The goal is the share of Sb replaced by As that brings the distance to the site's neighbours of ZrTiAl2Sb2 (F222) to 3.169 Å, within 0.004 Å. We calculate with r2SCAN in VASP 6.6.1. For this question, the data set offers runs at 0, 8.33, 12.5 and 25 % and nowhere else.

The search begins at 25 %, which gives 3.098 Å. The search opens at the extreme setting, and the result falls short of the target. Settings on one side are all that is left, and the next run, at 8.33 %, yields 3.119 Å. The result approaches the target but stops short, so we push on to 0 % and get 3.168 Å. That matches the target of 3.169 Å within the tolerance, and the search ends after three runs.